Tuning the mean nearest-neighbour distance of Bi2Te2Se (single layer) by share of Te replaced by S

This search aimed to find the share of Te replaced by S that brings the mean nearest-neighbour distance of Bi2Te2Se (single layer) to 2.9083 Å, within 0.0100 Å. All runs used PET-OMat-S in UPET. Only the settings 0, 16.7, 50, 83.3 and 100 % were available for the runs.

A first run was made at 83.3 % and gave 2.8609 Å. Too low. With only one point the direction was unclear, so we ran a second calculation at 16.7 %, which gave 3.0070 Å.

Following a straight line through the last two points, the target should be reached near 62 %. We used 50 %, the nearest available setting, and obtained 2.9087 Å. With that, the target was met and the search was closed.